### Si3SnC4 (P-43m): reaching a set transverse strain by adjusting strain along [111] under uniaxial stress

My target is a transverse strain of −0.06 % for Si3SnC4 (P-43m), with a tolerance of 0.01 %. I vary the strain along [111] under uniaxial stress and calculate each setting with PET-MAD-S 1.6 in UPET. Runs are possible only at -1, -0.5, +0.5 and +1 %, so the answer has to come from these settings.

I started at −0.5 %, which gives 0.05 %.

The value so far was too high. Since a crystal that is stretched in one direction usually shrinks across it, I moved to +0.5 %, on the side this points to, and obtained −0.06 %.

Since this is within the tolerance, no further runs were needed.